The question is at which biaxial strain in the (001) plane the mean nearest-neighbour distance of TiIrSi2 (P2_1/m) reaches 2.4370 Å, to within 0.0010 Å. We answer it by calculation with PET-MAD-S 1.6 in UPET. It is worth stating the constraint explicitly: the only settings available for runs are -1, 0, +1 and +2 %.

A first run at 0 % yields 2.4271 Å. The value so far is too low. Since stretching a crystal usually moves its atoms apart, the next setting should lie on the side this indicates, and so we take +2 %, which gives 2.4459 Å. From a linear estimate based on the last two runs, the target should lie near +1.1 %. The run at +1 %, as close as the settings allow, gives 2.4364 Å. This is within the tolerance, and the search is complete after three runs.